At which biaxial strain in the (010) plane does the volume per atom of CoNiSi2 (Pmc2_1) reach 11.924 Å³, within 0.030 Å³? Calculations with PET-OMAD-S in UPET answer this. Runs are possible only at -1.5, 0, +1.5 and +3 %.

First run: 0 %. Result: 11.582 Å³. So far the value is too low. Since stretching a crystal usually gives it more volume, we move to +3 %. The result is 11.928 Å³. That is close enough. The search took two runs. Interpolation between the runs puts exactly 11.924 Å³ at about +2.97 %.